**The surface energy of films with (010) faces: finding a suitable crystal**

Among 12 films with (010) faces, we seek one whose surface energy is 0.48 J/m², to within 0.08 J/m². Each candidate is calculated in turn with r2SCAN, using the unnamed plane-wave code. We begin from the values of mean nearest-neighbour distance found in earlier calculations, which are given for each candidate in the table.

```json
[
  {"candidate": "Zr2SiC(010)", "crystal structure": "Pmc2_1", "film": "10.1 Å", "mean nearest-neighbour distance (Å)": 2.348},
  {"candidate": "Mg2CdSeS2(010)", "crystal structure": "Cmc2_1", "film": "10.7 Å", "mean nearest-neighbour distance (Å)": 2.437},
  {"candidate": "TlAgTe(010)", "crystal structure": "Pnma", "film": "9.7 Å", "mean nearest-neighbour distance (Å)": 2.895},
  {"candidate": "NiPtSiGe(010)", "crystal structure": "P2_1/m", "film": "7.2 Å", "mean nearest-neighbour distance (Å)": 2.306},
  {"candidate": "In3Sb2As(010)", "crystal structure": "Imm2", "film": "13.8 Å", "mean nearest-neighbour distance (Å)": 2.710},
  {"candidate": "YSc2N3(010)", "crystal structure": "C2/m", "film": "14.8 Å", "mean nearest-neighbour distance (Å)": 2.210},
  {"candidate": "AgSbSe(010)", "crystal structure": "Pnma", "film": "8.6 Å", "mean nearest-neighbour distance (Å)": 2.577},
  {"candidate": "Mg2TaN3(010)", "crystal structure": "C2/m", "film": "4.6 Å", "mean nearest-neighbour distance (Å)": 2.066},
  {"candidate": "NbGaO4(010)", "crystal structure": "Cmmm", "film": "13.4 Å", "mean nearest-neighbour distance (Å)": 1.940},
  {"candidate": "Mg2Cd3Te3Se2(010)", "crystal structure": "Cm", "film": "6.7 Å", "mean nearest-neighbour distance (Å)": 2.636},
  {"candidate": "Mg3Zn2O5(010)", "crystal structure": "Immm", "film": "8.6 Å", "mean nearest-neighbour distance (Å)": 2.098},
  {"candidate": "ZnGaAgSe3(010)", "crystal structure": "Cm", "film": "6.0 Å", "mean nearest-neighbour distance (Å)": 2.409}
]
```

For films with (010) faces, earlier results indicate that the surface energy is mostly lower where the mean nearest-neighbour distance is larger. The choice of candidate is guided accordingly.

The first calculation, for Mg2Cd3Te3Se2(010), yields a surface energy of 0.38 J/m². This is too low, so a crystal with a smaller mean nearest-neighbour distance is taken next: AgSbSe(010), with a mean nearest-neighbour distance of 2.577 Å. It gives 0.35 J/m². Contrary to the guide, the value for AgSbSe(010) departs from the target. The mean nearest-neighbour distance does not account for everything, and the search is continued. As the result is too low, we proceed to Mg2CdSeS2(010), whose mean nearest-neighbour distance of 2.437 Å is smaller. The calculation gives 0.53 J/m². This crystal is therefore the one sought, and the search ends here.